**Searching among crystals that contain zinc for a given band gap**

The search concerns 10 crystals that contain zinc, and the goal is a band gap of 4.594 eV, within 0.070 eV. With PBEsol+U in VASP 6.6.1, the candidates are calculated one at a time. Relaxation of the crystal structures had been carried out with PBEsol before the present calculations. Already available for all candidates is the mean atomic mass, listed in the following table.

```
candidate,structure,mean atomic mass (u)
Mg3Zn2CdSe3S3,P31m,54.1
MgZnCd2Te4,I-4,103.1
Zn3SeS2,Imm2,56.5
KZnF3,cubic perovskite,32.3
ZnIn2Se4,I-4,87.3
MnZnSe2,C2/m,69.6
ZnS,zinc blende,48.7
Zn5Hg2TeS6,R3m,74.9
Mg3Zn2CdO6,Cm,34.3
Zn5Te3Se2,R3m,86.8
```

For crystals that contain zinc, earlier results link a higher mean atomic mass to a smaller band gap in most cases. The choice of the next candidate follows this rule. The search starts with ZnIn2Se4. Its band gap is 0.985 eV. With the last value too low, KZnF3 is taken next, as its mean atomic mass (32.3 u) is lower. The calculation yields 4.611 eV. That matches the target of 4.594 eV within the tolerance, so this is the crystal that was looked for.